This entry seeks, among 10 films with (110) faces, one with an electron affinity of 3.700 eV, within 0.100 eV. The electron affinity is calculated for one candidate at a time with PBE in GPAW 26.7.0. The table lists the band gap for each candidate, known from earlier calculations.

```
candidate       crystal structure                     film  band gap (eV)
CuBS2(110)                  I-42d                    3.6 Å           2.10
BaS(110)                rock salt                   13.7 Å           1.91
Al5As3P2(110)                   –   10 Å, P at the surface           0.83
ZrSnSe4(110)                 Imma                    8.2 Å           0.40
Cs2GeF6(110)                Fm-3m                    6.5 Å           5.96
Ga5Bi2Sb3(110)                  –  11 Å, Bi at the surface           0.34
KI(110)                 CsCl type                   15.4 Å           3.05
NaLiSe(110)                     –  10 Å, Li at the surface           2.28
CsRbClF(110)                 P4mm                    9.5 Å           4.48
MgSe(110)             zinc blende                    8.4 Å           2.76
```

Within films with (110) faces, earlier results link a larger band gap to a smaller electron affinity in most cases, which guides the choice of candidates. A first calculation, for Al5As3P2(110), yields 4.590 eV. Since the result exceeds the target, CuBS2(110) follows, its band gap being larger at 2.10 eV. The result is 3.740 eV. That value meets the target of 3.700 eV, so this crystal is the one looked for.